Which of 12 crystals of space group I4/mcm has a mean nearest-neighbour distance of 2.7640 Å, within 0.0400 Å? The mean nearest-neighbour distance is calculated with r2SCAN in VASP 6.6.1, one candidate at a time. The mean atomic mass of each candidate is already known and is listed below.

```
candidate  mean atomic mass (u)
Hf2Rh                       153
GaHgTe2                     131
GaS                          51
Co2B                         43
AgGaS2                       60
InS                          73
InAuSe2                     117
TlBiSe2                     143
NaInTe2                      98
SrTiO3                       37
GaSe                         74
TlS                         118
```

In earlier results for crystals of space group I4/mcm, the mean atomic mass and the mean nearest-neighbour distance mostly rise together: a higher mean atomic mass comes with a larger mean nearest-neighbour distance. The search uses this.

The calculation for AgGaS2, the first candidate, yields 2.3981 Å. A value below the target calls for a higher mean atomic mass. The choice is TlS, whose mean atomic mass is 118 u, and its result is 2.8255 Å. The last two results, taken on a straight line, point to a mean atomic mass near 110 u. The next candidate is therefore InAuSe2, at 117 u, which gives 2.7604 Å. The target was 2.7640 Å. This crystal meets it within the tolerance, so the search stops here.